The task is to find the biaxial strain in the (11-20) plane that brings the minimum direct gap of GaN (wurtzite) to 1.66 eV within 0.02 eV. To this end, calculations were performed with PBEsol in CP2K. It should be noted that results can be obtained only at -1.6, -0.8, 0, +0.8 and +1.6 %.

The initial run was made at 0 % and produced 1.80 eV. The value exceeds the target, but from one run it cannot be told which way to go. A second calculation at −1.6 % was carried out for this reason and yielded 1.90 eV. On a straight-line estimate through the last two results, the target lies at about +2.24 %. The next run was therefore made at +1.6 %, the nearest possible setting, and gave 1.52 eV. Since the target falls between the values obtained at 0 % and +1.6 %, an intermediate setting, +0.8 %, was chosen next. The result was 1.66 eV. This lies within the tolerance of the target, and the search is concluded after four runs.